# Tuning the minimum direct gap of Zr2HfTiO8 (I-42m) by varying the biaxial strain in the (001) plane

To find the biaxial strain in the (001) plane at which Zr2HfTiO8 (I-42m) has a minimum direct gap of 5.49 eV (within 0.01 eV), I ran B3LYP calculations in VASP 6.6.1. Before these calculations, the structures had been relaxed with r2SCAN. Calculations can only be done at 0, +0.75, +1.5 and +2.25 %.

At 0 %, the first calculation gives 5.55 eV. The first result, taken at the outermost setting, exceeded the target. The search can only move one way from there, so +1.5 % followed, giving 5.42 eV. Linearly, the last two runs point to about +0.69 %. The nearest setting is +0.75 %, and the calculation there gives 5.49 eV. This is close enough to 5.49 eV, and the search ends after three runs.